Which of 14 crystals of space group I4/mcm has a volume per atom of 16.17 Å³, within 0.60 Å³? Candidates are calculated one after another with PBE in VASP.

Known values of mean atomic mass for all candidates are listed below.

| candidate | mean atomic mass (u) |
|---|---|
| KHF2 | 19.5 |
| V5SiB2 | 38.1 |
| GaTlSe2 | 108.0 |
| Ti4MnTl2 | 93.6 |
| Tl2Pt | 201.3 |
| Ti4CrBi2 | 94.5 |
| LaNi9Si4 | 55.7 |
| NdFe9Si4 | 54.2 |
| SmMn9Sn4 | 80.0 |
| Ca5Ni2Ag | 53.2 |
| TbNi9Ge4 | 69.8 |
| Ga2Pd | 82.0 |
| Nd4ErGaNi2 | 116.4 |
| HoV9Ge4 | 65.3 |

In earlier results for crystals of space group I4/mcm, crystals whose mean atomic mass is higher mostly had a larger volume per atom. The search follows this rule within the family.

Ti4CrBi2 comes first. Its volume per atom is 20.31 Å³. With the result too high, LaNi9Si4 is chosen for its lower mean atomic mass of 55.7 u. It returns 12.58 Å³. On a straight line through the previous two results, the target falls at a mean atomic mass of about 73.7 u. Next is TbNi9Ge4 (69.8 u), giving 13.13 Å³. Since the result falls short of the target, Ti4MnTl2 follows, its mean atomic mass being higher at 93.6 u. The result is 19.80 Å³. From a linear estimate the target lies near a mean atomic mass of 80.6 u. Among the candidates left, SmMn9Sn4 at 80.0 u is closest. It returns 16.57 Å³. With this result, the crystal sought has been found, and the search stops after five runs.